Matching a target minimum direct gap within crystals of three elements

This entry searches 11 crystals of three elements for one whose minimum direct gap is 1.33 eV to within 0.10 eV. Candidates are calculated one after another with PBE+rVV10L, using VASP. Atomic positions and cells were taken from a prior relaxation with PBEsol. For each candidate, the table gives the mean atomic mass, which is known in advance.

```
candidate         structure  mean atomic mass (u)
LaAgF4                P-6m2                  53.8
MgZr2O5                Cmcm                  35.8
YNbO4                Pmn2_1                  41.0
Ga2InN3                C222                  49.4
PbZrO3     cubic perovskite                  69.3
GaCuSe2               I-42d                  72.8
CdSnO3                  R-3                  55.8
KAg2I3                 Cmcm                 105.9
Ga2InP3                C222                  57.9
Hf3SnO8               P-4m2                  65.2
Ru2SiGe                P2_1                  75.7
```

Earlier results for crystals of three elements show that those with a higher mean atomic mass mostly have a smaller minimum direct gap, and this guides the choice of candidates.

The first candidate is Ru2SiGe, with a calculated minimum direct gap of 0.27 eV. Since the result lies below the target, the next candidate should have a lower mean atomic mass. The crystal Ga2InP3, with 57.9 u, gives 1.17 eV. A straight line through the last two results puts the target at a mean atomic mass of about 54.7 u. Of the candidates left, LaAgF4 comes nearest, at 53.8 u, and gives 2.52 eV. Since the result lies above the target, the next candidate should have a higher mean atomic mass. The crystal CdSnO3, with 55.8 u, gives 1.28 eV. This meets the target of 1.33 eV within the tolerance, so this crystal is the match, after four runs.